## Finding the strain along [110] under uniaxial stress that sets the mean nearest-neighbour distance of Fe6CoPt (P4/mmm)

Task: find the strain along [110] under uniaxial stress at which Fe6CoPt (P4/mmm) has a mean nearest-neighbour distance of 2.495 Å, within 0.001 Å. The runs use PBE in VASP 6.6.1. The choice of setting is limited to -3.6, -2.4, -1.2 and 0 %.

The first run is at 0 %. It gives 2.499 Å. So far the value is too high. Since stretching a crystal usually moves its atoms apart, we move to -2.4 %. The result is 2.493 Å. From the last two runs, a straight line puts the target at about -1.6 %. The nearest setting is -1.2 %. There we get 2.496 Å. This is within the tolerance. The search ends.